Out of 14 crystals that contain aluminium, we look for a crystal whose band gap comes to 1.143 eV, allowing 0.100 eV. Its band gap is computed candidate by candidate with PBEsol in Quantum ESPRESSO 7.5. Before the search begins, it helps to recall the formation energy of each candidate, which earlier calculations have already provided. These values are given in the following table.

| candidate | structure | formation energy (eV/atom) |
|---|---|---|
| Sc2AlInN4 | Pmm2 | -1.240 |
| Al2W5Mo | P-4m2 | -0.105 |
| NbAl6W | P4/mmm | -0.270 |
| Ba2NbAlO6 | Fm-3m | -3.057 |
| Ta3Al3As8 | P-6 | 0.098 |
| AlGa2As2N | I-4m2 | -0.189 |
| SrHfAl2O6 | R32 | -3.115 |
| ScAlGa2S6 | R3 | -1.021 |
| Al6GaBN8 | F-43m | -1.227 |
| Ti4AlSnC2 | P-6m2 | -0.798 |
| AlBiO3 | I4/mcm | -2.142 |
| Mg2AlGa3O8 | R-3m | -2.424 |
| TiNbAl2 | Pmmm | -0.367 |
| AlGa2As2P | C2 | -0.383 |

The choice of candidates is guided by what earlier results show for crystals that contain aluminium, namely that those with a higher formation energy mostly have a smaller band gap.

Our first calculation is for Al6GaBN8, and it returns a band gap of 3.099 eV.

That result is too high, so a crystal with a higher formation energy comes next: Ta3Al3As8, whose formation energy is 0.098 eV/atom. It gives 0.000 eV.

The linear estimate based on the two most recent results is a formation energy of about -0.391 eV/atom. AlGa2As2P comes closest among the remaining crystals, at -0.383 eV/atom, and gives 1.216 eV.

This crystal is therefore the one the search was looking for.